## Si5Ge3Sn2 (Cm): lattice parameter a against share of Ge replaced by C

For Si5Ge3Sn2 (Cm), the lattice parameter a should be 13.4742 Å, within 0.0800 Å. Which share of Ge replaced by C gives this? r2SCAN calculations in VASP 6.6.1 are used to find out. Runs are possible only at 0, 33.3, 66.7 and 100 %.

At 100 %, the first run gives 11.7418 Å. The first value was too low, and it came from an end setting. Only one direction is open. The next run uses 66.7 % and gives 12.3407 Å. A linear estimate from the last two runs gives about 4 %. The closest setting we can use is 0 %. The result is 13.4216 Å. The result is close enough to 13.4742 Å. The search ends after three runs.